## Screening crystals that contain nickel for a target volume per atom

Which of the 11 crystals that contain nickel has a volume per atom of 13.4 Å³, to within 0.2 Å³? The volume per atom is calculated for one candidate at a time with PBE in the unnamed plane-wave code. Each candidate's mean atomic mass has already been determined and is shown in the following table.

| candidate | structure | mean atomic mass (u) |
|---|---|---|
| Al6NiAg3 | P-3m1 | 54.4 |
| Ni6Sn2P | P-62m | 69.0 |
| NiPdSi2 | P2_1/m | 55.3 |
| Mn2Fe2Ni | Fmm2 | 56.1 |
| NiSbO3 | R3 | 45.7 |
| Ni3Au3Sn2 | R-3m | 125.6 |
| ZnNi2Ge | Heusler | 63.8 |
| NiCuF4 | Cmmm | 33.0 |
| Ti2MnNiO6 | R3 | 30.5 |
| Cs2CoNiCl6 | P-3m1 | 59.6 |
| TiNi | P4/mmm | 53.3 |

The choice of candidate is guided by earlier results for crystals that contain nickel: in these, the mean atomic mass and volume per atom mostly rise together, so a higher mean atomic mass points to a larger volume per atom.

For the first candidate, Ti2MnNiO6, the result is 10.6 Å³. The result lies below the target. We therefore move to a higher mean atomic mass and try TiNi (53.3 u), which gives 13.5 Å³. The value is close enough to 13.4 Å³, so this is the crystal required.